This memo describes a search for the share of Ge replaced by Hf at which GeO2 (rutile) has a lattice parameter a of 4.4314 Å, with a tolerance of 0.0200 Å. The calculations use PBEsol in VASP. Calculations are available only at the following settings: 0, 25, 50, 75 and 100 %.

The starting point is 50 %. The result there is 4.6260 Å. This is above the target. As a single run does not show in which direction to move, a second run is made at 75 %. It gives 4.7191 Å.

As the last step went the wrong way, the next setting, 25 %, is chosen on the other side. It gives 4.5370 Å. Moving in the same direction, a run is made at 0 %, since the previous step fell short. It gives 4.4259 Å. The result is close enough to the target, and the search stops after four runs.